# Selecting among crystals that contain tin by density

Among 13 crystals that contain tin, one is sought whose density is 3.1 g/cm³, within 0.4 g/cm³. Each candidate is calculated in turn, using PBEsol in VASP.

The following table gives the mean atomic mass of every candidate. This property is known in advance.

```
candidate,structure,mean atomic mass (u)
Si4Ge11Sn,Pm,64.37
GeSn3O8,I-42m,46.40
InAu4Sn,C2,170.23
CsKSnCl6,P4_2/mmc,55.94
NaLaSn2S6,P4/mmm,59.17
Zn3Pt3Sn2,Pm,127.35
La2CoSnO6,P4/mmm,55.15
Li8SnO6,R-3,18.01
SiSnSe2S2,P1,61.48
Sn4Te3SeS4,Cm,88.74
Hf2SiSnO8,Immm,52.65
InAgSn,Imm2,113.80
AlAgAu5Sn,R3m,154.80
```

Among crystals that contain tin, the mean atomic mass and the density mostly rise together. So a higher mean atomic mass points to a higher density. This guides the next choice.

The search starts with La2CoSnO6. It gives 7.4 g/cm³.

Since this is too high, Li8SnO6 is chosen next. Its mean atomic mass, 18.01 u, is lower. It gives 3.4 g/cm³.

This crystal fits. Two runs were made in all.